**Search over share of S replaced by Se for the target lattice parameter a of ZnS (wurtzite)**

Target: a lattice parameter a of 3.886 Å for ZnS (wurtzite), tolerance 0.010 Å. Variable: share of S replaced by Se. Calculations: PBEsol in VASP. The accessible settings are limited to 0, 16.7, 50, 83.3 and 100 %.

At 83.3 %, the first result is 3.947 Å. Since the result exceeds the target and a single point gives no direction, a probe at 16.7 % follows. It returns 3.815 Å. The last two runs, joined by a straight line, give an estimate of about 53 %. The next run is at 50 %, the nearest setting available, and gives 3.880 Å. This satisfies the tolerance, so no further runs are needed. Total: three runs.